Cs2CdPbCl6 (P4/mmm): finding the biaxial strain in the (001) plane that gives a chosen density

We seek the biaxial strain in the (001) plane at which the density of Cs2CdPbCl6 (P4/mmm) comes to 4.107 g/cm³, within 0.005 g/cm³. Each run is a calculation with PBEsol in VASP. The available runs are limited to -0.5, 0, +0.5 and +1 %.

Starting at 0 %, we obtain 4.138 g/cm³. At this stage the value is too high. Because stretching a crystal usually lowers its density, the search moves to +1 %. The result is 4.072 g/cm³.

A straight line through the last two runs reaches the target at about +0.47 %. The nearest available setting is +0.5 %, and it gives 4.105 g/cm³. The tolerance is satisfied. The search therefore ends.